Finding the biaxial strain in the (001) plane that gives AlNi (CsCl type) a target Drude plasma energy

We want the biaxial strain in the (001) plane at which AlNi (CsCl type) has a Drude plasma energy of 7.04 eV, to within 0.01 eV. The runs use PBE in VASP. The available settings are 0, +0.75, +1.5 and +2.25 %. There are no runs at any other setting.

At 0 %, the result is 7.13 eV. Too high at an extreme setting means the search can only move one way. The next run uses +0.75 % and returns 7.11 eV. The last step helped but fell short, so +1.5 % next. It gives 7.08 eV. On a straight line through the last two results, the target sits at about +2.50 %. At +2.25 %, the nearest setting, we get 7.04 eV. That is close enough to 7.04 eV, within the tolerance, so the search ends after four runs.